Among 13 crystals that contain aluminium, one with a band gap of 2.22 eV is sought. The tolerance is 0.10 eV. Candidates are calculated one after the other with r2SCAN in VASP 6.6.1.

The table below shows the mean nearest-neighbour distance for each candidate. These values come from earlier calculations.

\begin{tabular}{lrr}
\hline
candidate & structure & mean nearest-neighbour distance (Å) \\
\hline
Ti3Al2Ga & C2/m & 2.80 \\
Al2B4PN5 & C222 & 1.71 \\
AlGa2In5Sb5P3 & Pm & 2.57 \\
LiAl3 & I4/mmm & 2.82 \\
ScAlIn2N4 & P2/m & 2.19 \\
NbAlRhW & P4mm & 2.69 \\
AlGa2SbAs2 & Cm & 2.49 \\
Al8Sb6AsP & Amm2 & 2.55 \\
AlB3N4 & P-43m & 1.64 \\
Sc4AlN5 & Immm & 2.18 \\
Al3Ru2 & I4/mmm & 2.54 \\
Al5As4P & Imm2 & 2.42 \\
Mg3Al5 & P2/m & 2.89 \\
\hline
\end{tabular}

The candidates are crystals that contain aluminium. For such crystals that contain aluminium, earlier results link a larger mean nearest-neighbour distance with a smaller band gap in most cases. The choice relies on this link. The search starts with Al3Ru2. The result is 0.00 eV. The result is too low. Next comes Al2B4PN5, with a smaller mean nearest-neighbour distance of 1.71 Å. Its value is 2.51 eV. Too high. The next pick is Sc4AlN5, whose mean nearest-neighbour distance is larger, at 2.18 Å. The result is 0.62 eV. After three runs, the search stops. The wanted crystal should have a mean nearest-neighbour distance from 1.71 Å to 2.18 Å. That follows from the results and the rule used so far. No candidate left to try lies in this interval. The closest result is that of Al2B4PN5, with 2.51 eV.